At which biaxial strain in the (0001) plane does the density of TaN (P-62m) hit 15.1 g/cm³, within 0.1 g/cm³? We find out by running PBEsol calculations in VASP. The choice is restricted to the settings we can actually run, which are -3, -1.5, 0, +1.5 and +3 %.

Starting point: 0 %, which gives 14.4 g/cm³. So far the result is too low. We know that stretching a crystal usually lowers its density, so that points to −3 % as the next setting. It gives 15.0 g/cm³. That result is within the tolerance, which wraps up the search after two runs.